Tuning the lattice parameter a of NaCNO (R3m) by pressure

The aim is to find the pressure that brings the lattice parameter a of NaCNO (R3m) to 3.1449 Å, to within 0.0300 Å. Each run is a calculation with CHGNet 0.3.0 in the chgnet package. Calculations are available only at 0, 4, 8 and 12 GPa.

A first run at 4 GPa yields 3.3944 Å.

The value found up to this point is too high. Pressure usually shortens the lattice parameters, so the search moves to 8 GPa, where the result is 3.2567 Å.

A straight line through the last two runs reaches the target at about 11.2 GPa. The nearest available setting is 12 GPa, which gives 3.1601 Å.

This meets the target of 3.1449 Å within the tolerance, which ends the search.